# Matching a wanted effective electron mass within a set of crystals that contain tellurium

We want to find, among 12 crystals that contain tellurium, a crystal whose effective electron mass is 0.57 mₑ, allowing 0.02 mₑ. The effective electron mass is calculated for one candidate after another with LDA in PySCF. Before these calculations, the structures had been relaxed with a different method, rev-vdW-DF2. Earlier calculations give the band gap of each candidate, as listed below.

| candidate | band gap (eV) |
|---|---|
| GeBiSbTe4 (R3m) | 0.3 |
| Ge3SnTe2S2 (Pm) | 0.5 |
| Mo4Te7S (Cm) | 0.5 |
| Ge7SnTeSe5S2 (Pm) | 0.6 |
| Sc2Ge2Te5 (P-3m1) | 0.4 |
| Sn4TeSe2S (Pm) | 0.4 |
| GeBiSbTe4 (C2/m) | 0.3 |
| Ge2Bi3SbTe8 (Pm) | 0.4 |
| Ge7SnTe2Se5S (Pm) | 0.5 |
| W3Te5S (Cm) | 0.8 |
| W2TeSe3 (P-3m1) | 0.7 |
| W4Te7S (Pm) | 0.6 |

We are guided by earlier results for crystals that contain tellurium, in which those with a larger band gap mostly show a larger effective electron mass.

The first candidate is Ge7SnTeSe5S2, and its effective electron mass comes out as 0.23 mₑ.

That is too low, so we turn to a crystal with a larger band gap: W3Te5S, whose band gap is 0.8 eV. It gives 0.87 mₑ.

From a linear estimate based on the last two results, the target lies at a band gap of about 0.7 eV. The nearest remaining candidate, W2TeSe3 with 0.7 eV, gives 0.57 mₑ.

This is the crystal we were looking for, and the search ends here.